# Search over shear strain ε_xy for a target energy above the undeformed crystal of InAs (zinc blende)

The question addressed was at what shear strain ε_xy the energy above the undeformed crystal of InAs (zinc blende) would be 5.0 meV/atom, with a tolerance of 0.2 meV/atom. It was answered by a series of PBE calculations in the unnamed plane-wave code. Runs were possible only at the following settings: +0.29, +0.57, +0.86, +1.14, +1.43, +1.71 and +2 %.

The search began at +1.71 %, where the result was 3.6 meV/atom.

The current value was too low, and because the energy rises as the crystal is deformed further, the search turned to the side this implied. At +2 % the result was 4.9 meV/atom.

This value satisfied the tolerance set for the target, and the search finished after two runs in total.